We sought the share of Li replaced by Na at which the density of LiC (Immm) reached 1.612 g/cm³ to within 0.010 g/cm³, using MACE-MPA-0+D3(BJ) calculations in MACE. Only the settings 0, 25, 75 and 100 % were accessible to the calculations.

We started at 0 %, which gave 1.396 g/cm³. Because the first run, at an extreme setting, already gave a value that was too low, the search could only move in one direction. 75 % came next and gave 1.618 g/cm³. It was within the tolerance, so the search stopped there. Between the runs, interpolation gave about 73.0 % for exactly 1.612 g/cm³.